Adjusting thickness of a film with (001) faces to reach a target mean nearest-neighbour distance in Si2C (Fd-3m)

The aim is to find the thickness of a film with (001) faces that brings the mean nearest-neighbour distance of Si2C (Fd-3m) to 1.976 Å, within a tolerance of 0.001 Å. The calculations are carried out with PBEsol in the unnamed plane-wave code. It should be recorded that runs were possible at 4, 6.1, 8.1 and 10.1 Å and at no other settings.

The first run, at 10.1 Å, gave 2.001 Å. Because the first run was made at the extreme setting and its result was too high, the search can proceed in one direction only. The run at 6.1 Å followed and gave 1.980 Å. The change was in the right direction but insufficient, so the setting was moved further, to 4 Å. It gave 1.976 Å. The target is thus met within the tolerance, and the search concludes.